Which of 14 crystals of three elements has a Debye temperature of 190.5 K, within 20.0 K? The Debye temperature is calculated with PET-OMAD-S in UPET 0.3.1, one candidate at a time. For each candidate, the mean atomic mass is known in advance. The table lists it.

```
candidate	mean atomic mass (u)
CaNbO3 (cubic perovskite)	36
Zn2TeS (P-4m2)	73
LiSc3Pd4 (Im-3m)	71
Si3Ge3N8 (R3)	30
K4TeSe (P4/mmm)	60
Cu4IBr3 (P-43m)	78
LiTaO3 (P6_322)	47
LiNi3H4 (Pm-3m)	23
Ti2NCl (P-6m2)	36
Ba4I5Cl3 (Pm)	108
Ta6VC7 (Immm)	87
HfTi2C3 (I4/mmm)	52
KMgP (P4/nmm)	31
Al3As2P (I-4m2)	44
```

Previous results on crystals of three elements indicate that the Debye temperature is mostly lower when the mean atomic mass is higher. This trend directs the search.

The calculation for LiNi3H4 comes first and yields 705.8 K.

The value is too high. The candidate Cu4IBr3 has a higher mean atomic mass, 78 u, and its result is 177.8 K.

The target is met by Cu4IBr3, at 177.8 K, after two runs.